Which of 11 crystals that contain sulfur has a density of 6.17 g/cm³, within 0.08 g/cm³? We calculate density for one candidate at a time, at the PBE level with CP2K. For every candidate, mean atomic mass is known in advance:

\begin{tabular}{lr}
\hline
candidate & mean atomic mass (u) \\
\hline
VCu3S4 (P-43m) & 46.2 \\
CdGe3Te2S2 (P4/mmm) & 81.2 \\
Zn3Cd5SeS7 (P3m1) & 66.3 \\
ZrHf3S8 (C2/m) & 73.6 \\
LaSc2S4Br (P4/mmm) & 54.6 \\
GeSnSeS (P4/mmm) & 75.6 \\
Cd3HgSe2S2 (P3m1) & 95.0 \\
In4TeSe2S (Fmm2) & 97.1 \\
Hf2Sn2TeSe2S5 (P1) & 86.7 \\
ZrTiS4 (P2\_12\_12) & 44.6 \\
CdHgSeS (P222\_1) & 106.0 \\
\hline
\end{tabular}

Among crystals that contain sulfur, a higher mean atomic mass has mostly gone with a higher density in earlier results. The choice of candidates follows this trend. The first candidate, LaSc2S4Br, gives a density of 3.05 g/cm³. Since the value is too low, CdHgSeS is tried next, having a higher mean atomic mass of 106.0 u. It yields 6.16 g/cm³. This crystal is the one sought, and the search ends after two runs.